Find, among 11 crystals of three elements, one with a band gap of 0.588 eV within 0.100 eV. Each candidate is calculated in turn with RPBE in GPAW. A separate method, r2SCAN, was used to relax the structures first.

The mean atomic mass of each candidate is already known:

| candidate | structure | mean atomic mass (u) |
|---|---|---|
| W3MoO12 | P4/mmm | 52 |
| K2SnCl6 | P2_1/c | 46 |
| SiGeO4 | C222_1 | 27 |
| MgPbSe2 | P6_3mc | 97 |
| TaNbP2 | Pmm2 | 84 |
| Al6As5P | Pm | 47 |
| Hf2Te3Se | Pm | 136 |
| YAlO3 | Cm | 33 |
| SrSbP | P4/nmm | 80 |
| Ba4Nb2O9 | P-3m1 | 59 |
| GaInBi2 | R-3m | 151 |

Earlier results for crystals of three elements show mean atomic mass and band gap mostly moving in opposite directions: a higher mean atomic mass, a smaller band gap. The next candidate is chosen accordingly.

We start with SiGeO4: 4.660 eV. This is too high, so a crystal with a higher mean atomic mass comes next: Hf2Te3Se, with a mean atomic mass of 136 u. It gives 0.000 eV. This is too low, so a crystal with a lower mean atomic mass comes next: MgPbSe2, with a mean atomic mass of 97 u. It gives 1.424 eV. After three runs, the search for 0.588 eV stops without a match. The results and the search rule require a mean atomic mass between 97 u and 136 u, and none of the remaining candidates lies in that interval. The nearest value found was 0.000 eV, for Hf2Te3Se.